Screening of crystals that contain lanthanum by density of states near the Fermi level

Which of 9 crystals that contain lanthanum has a density of states near the Fermi level of 0.378 states/eV per atom, within 0.020 states/eV per atom? The density of states near the Fermi level is calculated with WC in FLEUR MaX-R8.1, one candidate at a time. The calculations used structures previously relaxed with PBE.

The mean atomic mass, already known, is listed for each candidate:

| candidate | mean atomic mass (u) |
|---|---|
| LaNi2P2 (I4/mmm) | 64 |
| Ba2LaIrO6 (Fm-3m) | 70 |
| LaV2AgO6 (P4/mmm) | 44 |
| La2CdGe (Amm2) | 116 |
| LaPd2Si2 (I4/mmm) | 82 |
| LaTaFe4Si4 (C2/m) | 66 |
| LaPb3 (Cu3Au type) | 190 |
| LaZn2Al2 (P-3m1) | 65 |
| LaCrPO (P4/nmm) | 59 |

For crystals that contain lanthanum, a higher mean atomic mass has mostly been found together with a higher density of states near the Fermi level in earlier results. The next candidate was selected on this basis.

Starting with LaV2AgO6, a density of states near the Fermi level of 0.326 states/eV per atom is obtained. To raise the value, LaCrPO is calculated (mean atomic mass 59 u, higher): 0.336 states/eV per atom. A straight line through the last two results puts the target at a mean atomic mass of about 122 u. Of those left, La2CdGe comes nearest (116 u) and gives 1.129 states/eV per atom. The target corresponds, by a straight line through the two latest results, to a mean atomic mass of about 62 u. LaNi2P2 is closest at 64 u. It gives 0.388 states/eV per atom. With this result the search ends, since this crystal is the one being looked for.